We look among 15 crystals of space group Amm2 for one with a minimum direct gap of 4.569 eV, within 0.200 eV. Each candidate is calculated separately with r2SCAN in VASP 6.6.1. The formation energy of every candidate is already known from previous calculations. The values are collected here:

| candidate | formation energy (eV/atom) |
|---|---|
| Al4SbAs3 | -0.504 |
| KYHf2O6 | -3.568 |
| Zr3HfS8 | -1.569 |
| KYZr2O6 | -3.462 |
| Ba3SnO4 | -2.496 |
| ScTaPb2O6 | -2.612 |
| Al2Ga2SbP3 | -0.463 |
| Sc3Al2InN6 | -1.479 |
| W3MoO12 | -2.246 |
| Ta3VS10 | -0.710 |
| Hf2SnPbO6 | -2.805 |
| Ba2ScNbO6 | -3.420 |
| Na4SeS | -1.182 |
| Sc3Al2GaN6 | -1.544 |
| TaNb2VO10 | -2.776 |

Among crystals of space group Amm2, a higher formation energy has so far mostly gone with a smaller minimum direct gap. This guides the choice of the next candidate.

Starting with KYHf2O6, we find a minimum direct gap of 5.006 eV. The value exceeds the target. Next is Ba2ScNbO6, with a higher formation energy, namely -3.420 eV/atom. The calculation gives 2.050 eV. As the value falls short of the target, the next candidate is chosen with a lower formation energy. This is KYZr2O6 (-3.462 eV/atom), which yields 4.634 eV. This is the crystal that meets the target of 4.569 eV, so the search is complete.